**Biaxial strain in the (0001) plane as a control parameter for the mean nearest-neighbour distance of AlInCO (P3m1)**

The aim was to identify the biaxial strain in the (0001) plane at which AlInCO (P3m1) has a mean nearest-neighbour distance of 1.9834 Å, within 0.0009 Å. To this end, PBEsol calculations were carried out with GPAW. The available settings are restricted to -2.4, -1.2, 0, +1.2 and +2.4 %.

The first calculation, performed at 0 %, yielded 1.9929 Å. The value obtained so far was too high. Since stretching a crystal usually moves its atoms apart, the search moved to -1.2 %, which gave 1.9882 Å. From a straight line through the two most recent points, the target is expected at about -2.4 %. The run at -2.4 %, the nearest available setting, yielded 1.9829 Å. The target of 1.9834 Å is thus met within the tolerance, and the search was concluded after three runs.